Calculations with PBEsol, run in VASP 6.6.1, are used here to find which of 10 films that contain sodium has an ionisation energy of 4.1 eV, within a tolerance of 0.1 eV, testing one candidate at a time. The crystal structures used here had been relaxed beforehand with a different method, PBE.

Previous calculations have established the band gap of every candidate. These values are collected in the following table.

```
candidate          crystal structure                    film  band gap (eV)
NaS(10-10)                     P-62m                   4.4 Å           1.04
RbNaTiF6(110)                  F-43m                  12.0 Å           4.28
Na2LaLuS4(010)                  C2/m                  10.1 Å           2.05
NaBiO2(001)                     C2/c                   7.2 Å           1.28
NaLaO2(110)                        –  8 Å, La at the surface           1.77
RbNaICl(110)                    P4mm                  12.9 Å           3.82
Na2S(010)                       Pnma                   6.5 Å           1.80
Na3HF2(100)                     C2/m                  10.0 Å           3.58
Na2LiGaAs2(110)                 Cmce                  13.9 Å           0.68
Na5La3Lu2O10(110)                  –  8 Å, Lu at the surface           2.10
```

Earlier results for films that contain sodium show that those with a larger band gap mostly have a higher ionisation energy as well. This trend guides the choice among the candidates. Starting with NaS(10-10), we find an ionisation energy of 3.5 eV. To bring the value up toward the target, we take NaLaO2(110), with a larger band gap of 1.77 eV. Its result is 3.4 eV. The result for NaLaO2(110) moved away from the target, against the rule of thumb, so the band gap is not all that counts. The search goes on. Since the value falls short, the search moves to Na5La3Lu2O10(110), whose band gap of 2.10 eV is larger. It gives 4.4 eV. A straight line through the last two results puts the target at a band gap of about 2.00 eV. Of the candidates left, Na2LaLuS4(010) comes nearest (2.05 eV), and it gives 4.7 eV. With Na2LaLuS4(010), the value went the wrong way despite the rule of thumb. Clearly the band gap is not the only factor, and the search continues. To bring the value down toward the target, we take Na2S(010), with a smaller band gap of 1.80 eV. Its result is 4.1 eV. The value now falls within the accepted range around the target, so this is the crystal the search was after.